**Adjusting the minimum direct gap of W2MoO9 (Cmmm) by varying the biaxial strain in the (010) plane**

The aim of this experiment is to find the biaxial strain in the (010) plane at which W2MoO9 (Cmmm) has a minimum direct gap of 0.953 eV, with a tolerance of 0.004 eV. The runs use PBE in GPAW. The possible settings for a run are limited to -1, 0, +1 and +2 %, so the answer has to be found among these values.

The first run, at 0 %, gives 0.981 eV. This is too high. One run does not show which way to move, so a second run is made at +2 %. It gives 0.911 eV. The last two runs, joined by a straight line, point to roughly +0.8 %. The closest setting that can be used is +1 %, and it yields 0.951 eV. The deviation from the target is now within the tolerance. The search therefore ends after three runs.